**Maximum zone-centre phonon frequency without LO shift of AlAs (wurtzite) as a function of biaxial strain in the (0001) plane**

Task: find the biaxial strain in the (0001) plane at which the maximum zone-centre phonon frequency without LO shift of AlAs (wurtzite) reaches 341.50 cm⁻¹, within 0.60 cm⁻¹. Calculations with PBE in Quantum ESPRESSO. Runs are available only at 0, +1, +2 and +3 %.

At +1 %: 344.88 cm⁻¹.
To see which way to go from a value that is too high, run at +2 %. It gives 341.13 cm⁻¹.
The result is close enough to 341.50 cm⁻¹. Search ends.
Exactly 341.50 cm⁻¹ would lie near +1.90 %, interpolating between the runs.